To find which of 12 crystals of space group Cm has an effective hole mass of 1.49 mₑ within 0.05 mₑ, I calculated the candidates one by one using SIESTA at the LDA level. The table below lists the band gap of each candidate, taken from earlier calculations.

| candidate | band gap (eV) |
|---|---|
| Al2Ga2InAs5 | 0.8 |
| Al2Ga2InSb5 | 0.5 |
| Y3Sc2In3N8 | 1.0 |
| AlGaO3 | 3.4 |
| CdSn5O6 | 0.4 |
| Al2Ga2InP5 | 1.4 |
| Zn2SeS | 1.8 |
| AlGa4Sb2AsP2 | 0.5 |
| Zr2Si2SO7 | 2.7 |
| AlIn3Se4 | 0.5 |
| CdZnS2 | 1.6 |
| Al3InSbAs3 | 0.7 |

For crystals of space group Cm, earlier results indicate that the effective hole mass is mostly larger where the band gap is larger. I chose the candidates accordingly.

I began with AlGa4Sb2AsP2, which gave 0.13 mₑ. With the result too low, a larger band gap was called for, and Zn2SeS (1.8 eV) came next, giving 0.35 mₑ. This is too low, so I turned to a crystal with a larger band gap: Zr2Si2SO7, whose band gap is 2.7 eV. It gave 1.48 mₑ. That places the crystal within the tolerance, and the search among the candidates ended there.